## How I found the strain along [001] under uniaxial stress for a chosen uniaxial stress in CdS (zinc blende)

I wanted to find the strain along [001] under uniaxial stress at which CdS (zinc blende) has a uniaxial stress of 1.01 GPa, give or take 0.20 GPa, and used Stillinger-Weber in LAMMPS 22 Jul 2025 to get there. Runs are only possible at -2, -1, +1 and +2 %, so I'll stick to those.

First I tried −1 %. That gives −0.89 GPa.

At this point the value is too low. Since more stretching needs more tensile stress, I moved to +1 %, which gave 0.88 GPa. Since this is within the tolerance, I ended the search here.